The aim is to identify, among 12 crystals that contain lithium, one with a band gap of 0.98 eV (within 0.10 eV), calculating candidates one after another with LDA in SIESTA 5.4.2. For each candidate, the known mean atomic mass is given in the following table.

| candidate | mean atomic mass (u) |
|---|---|
| Na2LiRh3O6 (C2/m) | 38.14 |
| Na3LiZn2S4 (Imm2) | 33.49 |
| LiZr2BiS6 (Pmm2) | 59.07 |
| LiZnSb (P6_3mc) | 64.69 |
| KLi3Nb4O12 (R3) | 31.18 |
| LiInI4 (P-3m1) | 104.89 |
| Li5InTeN2 (P4/mmm) | 33.90 |
| Li2Pt (P6_3/mmc) | 69.65 |
| Li3TaNb2O9 (Cm) | 35.44 |
| NaLi7Se4 (P-43m) | 32.29 |
| Li3Sb (P4/mmm) | 35.65 |
| Li6IBrCl4 (Cmmm) | 32.52 |

Since, for crystals that contain lithium, a higher mean atomic mass has mostly been found together with a smaller band gap, this trend served as a guide for the choice.

To begin, Na2LiRh3O6 is taken, giving a band gap of 1.23 eV. The value lies above the target. The search therefore moves to LiZr2BiS6, whose mean atomic mass of 59.07 u is higher, and obtains 1.01 eV. The search thus ends with this crystal, which meets the target within the tolerance.